Matching a set longitudinal speed of sound within a group of crystals of space group R-3m

Which of 15 crystals of space group R-3m has a longitudinal speed of sound of 5.56 km/s, within 0.20 km/s? We calculate the longitudinal speed of sound for one candidate at a time. Each run uses PET-OMat-S in UPET.

Earlier calculations give the mean nearest-neighbour distance of every candidate. These values are listed below.

```
candidate  mean nearest-neighbour distance (Å)
FeRu                                      2.62
TaCrN2                                    2.11
AlGaAu2O4                                 2.02
Al8Si5B                                   2.44
ZnGeN2                                    2.10
CoNi3                                     2.47
NbWSi2                                    2.53
Ta2Mo3                                    2.75
ZnSnSe2                                   2.80
Al7Ag                                     2.82
Zr3Mo2N5                                  2.23
AuPO2                                     2.09
Al2CO                                     1.97
YAl4N5                                    2.10
K4CuAs2                                   2.93
```

The choice is guided by earlier results for crystals of space group R-3m. In those, the mean nearest-neighbour distance and the longitudinal speed of sound mostly move in opposite directions. A larger mean nearest-neighbour distance therefore points to a lower longitudinal speed of sound.

The first candidate is K4CuAs2. Its longitudinal speed of sound comes out as 3.26 km/s.

Too low. We move to a smaller mean nearest-neighbour distance and choose NbWSi2 (2.53 Å). The result is 5.41 km/s.

The tolerance is met. We have found the crystal we were looking for.